Setting the density of TiBiO3 (cubic perovskite) by adjusting the pressure

The target is a density of 8.687 g/cm³ for TiBiO3 (cubic perovskite), with a tolerance of 0.020 g/cm³, and the setting to be varied is the pressure. The calculations are done with PBEsol in GPAW. The calculations are possible at the settings 0, 2, 4 and 8 GPa and at no others.

The first calculation, at 0 GPa, gives 8.372 g/cm³. So far the value is too low. Since pressure raises the density, the next setting should lie on the side that corrects this, and 4 GPa was chosen. It gave 8.539 g/cm³. The last two runs define a straight line that crosses the target at about 7.5 GPa. Of the available settings, 8 GPa is closest, and it yields 8.695 g/cm³. This is within the tolerance, and the search ends here after three runs.